# A search of films that contain oxygen by ionisation energy

This section searches 10 films that contain oxygen for one with an ionisation energy of 7.252 eV. A deviation of 0.100 eV is allowed. Each candidate is calculated separately with vdW-DF-cx in SIESTA. The next table shows one value per candidate. It is the mean nearest-neighbour distance, taken from earlier calculations.

```
candidate          crystal structure    film  mean nearest-neighbour distance (Å)
MgO(001)                   rock salt   6.3 Å                                 2.12
Ba2SnO4(001)                  I4/mmm   6.6 Å                                 2.30
Al2CuAgO4(11-20)               P-6m2   5.8 Å                                 1.86
ZnWO4(010)                      P2/c  11.6 Å                                 1.87
InGaZnO4(11-20)                  R3m   8.2 Å                                 1.97
TiSiO4(010)                     Cmmm   9.4 Å                                 1.83
Sr2ZnCu2S2O2(100)             I4/mmm   7.9 Å                                 2.25
Ta2O5(010)                      Cmmm  19.5 Å                                 1.93
ZrO2(010)                     P2_1/c   5.2 Å                                 1.99
InCuO2(11-20)                    R3m   3.5 Å                                 1.96
```

We use a trend to guide the search. For films that contain oxygen, earlier results link a larger mean nearest-neighbour distance to a lower ionisation energy in most cases. The first crystal to be calculated is Ta2O5(010). It gives 5.502 eV. The result falls short of the target. The next crystal needs a smaller mean nearest-neighbour distance. TiSiO4(010) fits this with 1.83 Å. Its result is 7.341 eV. The result lies within the tolerance. This crystal is the answer, found after two runs.